This entry seeks, among 10 crystals of space group Im-3m that contain silver, one with a density of 6.27 g/cm³, within 0.10 g/cm³. The density is calculated for one candidate at a time with PET-OMAD-S in UPET. Known values of mean atomic mass for all candidates are listed below.

```
candidate  mean atomic mass (u)
LiLa3Ag4                    107
Sc4CuAg3                     71
In4Ni3Ag                     93
Sc4Cu3Ag                     60
Y3ScAg4                      93
AgSe3                        86
Sc4Ag3Rh                     76
Mg4AgAu3                    100
MgCd3Ag4                     99
Mg4Tl3Ag                    102
```

Among crystals of space group Im-3m that contain silver, a higher mean atomic mass has mostly gone with a higher density in earlier results, and the search uses this to choose.

For In4Ni3Ag, the first candidate, the calculation gives 9.64 g/cm³.

Too high a value calls for a lower mean atomic mass. The candidate Sc4Cu3Ag, with 60 u, is calculated next and gives 5.74 g/cm³.

With the result too low, Sc4CuAg3 is chosen for its higher mean atomic mass of 71 u. It returns 6.30 g/cm³.

That value meets the target of 6.27 g/cm³, so this crystal is the one looked for.